Which biaxial strain in the (111) plane gives Cr3Si (Pm-3n) a density of 7.19 g/cm³, within 0.02 g/cm³? Runs with PET-OMAD-S in UPET 0.3.1 settle the question. Calculations are available only at the following settings: -3.6, -2.4, -1.2 and 0 %.

The run at 0 % comes first and gives 6.87 g/cm³. It is known that stretching a crystal usually lowers its density. As the value is too low, the search moves to -1.2 % and obtains 6.97 g/cm³. By a linear estimate, the target lies at about -3.8 %. The next run uses the nearest available setting, -3.6 %, and gives 7.20 g/cm³. With this value inside the tolerance, the search is complete after three runs.